This study seeks the share of N replaced by B that brings the distance to the site's neighbours of TaNb3N4 (Fmm2) to 2.216 Å, within 0.001 Å, by means of PBEsol calculations with Quantum ESPRESSO 7.5. In the present work, only the settings 0, 8.33, 12.5 and 25 % were accessible to calculation.

At 12.5 %, the first result is 2.234 Å. This value is too high, and since a single run does not indicate the direction of change, a second run is made at 8.33 %. It gives 2.232 Å. The last step went in the right direction but not far enough, so the next run is made further on, at 0 %. It gives 2.216 Å. This falls within the tolerance, and the search is accordingly concluded.

The table below lists each of the runs discussed, in the order of execution.

```
share replaced (%),mean distance to neighbours (Å)
12.5,2.234
8.33,2.232
0,2.216
```